# Reaching a target band gap in WTeSe (single layer) by varying the biaxial strain in its plane

The question: at which biaxial strain in its plane does the band gap of WTeSe (single layer) reach 0.973 eV, within 0.020 eV? Calculations with PBE in GPAW answer it. Runs are available only at 0, +1, +2 and +3 %.

The search starts at 0 %, which gives 1.363 eV.

The search starts at the edge of the range of settings. That first value is already too high. So every remaining candidate lies on one side. Next comes +2 %. The result is 1.149 eV.

Fitting a straight line to the last two runs gives about +3.6 %. So the next run is at +3 %. It gives 0.971 eV.

That result is close enough to the target of 0.973 eV. The search stops here.